**Searching among crystals of space group R-3m for a given bulk modulus**

Which of 11 crystals of space group R-3m has a bulk modulus of 148.5 GPa, within 8.0 GPa? The bulk modulus is calculated for one candidate at a time with PBE in the unnamed plane-wave code.

Earlier calculations provide the mean nearest-neighbour distance for all candidates, shown in the table.

```
candidate,mean nearest-neighbour distance (Å)
Cs2BrCl,3.590
Sn2Se3S,2.694
KLuS2,2.837
Ti2MnB6,1.926
Ti6NbN7,2.129
Ge2SeS,2.755
Sn2SeS,2.955
GeC,1.791
Li2Mn3CdO8,1.920
In4AuPt,2.806
AgBiO2,2.159
```

Earlier results for crystals of space group R-3m show that those with a larger mean nearest-neighbour distance mostly have a lower bulk modulus. This guides the choice of the next candidate.

First, In4AuPt is calculated. Its bulk modulus is 68.8 GPa. Since the value is too low, the search turns to a smaller mean nearest-neighbour distance, choosing AgBiO2 (2.159 Å). It gives 87.1 GPa. The value falls short of the target. Next is GeC, which has a smaller mean nearest-neighbour distance (1.791 Å), and it gives 149.2 GPa. That matches the target of 148.5 GPa, and the search stops with this crystal.